The biaxial strain in its plane at which InSbTe3 (single layer) reaches a target film height

The film height of InSbTe3 (single layer) is to be brought to 7.01 Å, within 0.02 Å, by adjusting the biaxial strain in its plane. Each setting is calculated with PBE using GPAW. Calculations are available only at the following settings: -3, -1.5, 0, +1.5 and +3 %.

Starting at 0 %, the result is 7.25 Å. Too high so far. To find out which way to move, a second run is made at -3 %, and it yields 7.48 Å.

The last two runs, joined by a straight line, point to about +3.1 %. The nearest setting that can be used is +3 %, giving 7.02 Å. As this falls within the tolerance, the search is complete.